### Searching over biaxial strain in the (111) plane for a target strain normal to the plane in Si (diamond)

Here we search for one setting. What biaxial strain in the (111) plane brings the strain normal to the plane of Si (diamond) to −0.4 %? We accept any result within 0.1 %. The runs use VASP with r2SCAN. The answer must come from the settings we can actually run. Those are -2, -1, +1 and +2 %, and only those.

First try: −1 %. This gives 0.4 %.

So far the value is too high. Since a crystal that is stretched in a plane usually gets thinner across it, the search moves to +1 %. That run gives −0.4 %. This is close enough to the target of −0.4 %. We stop here.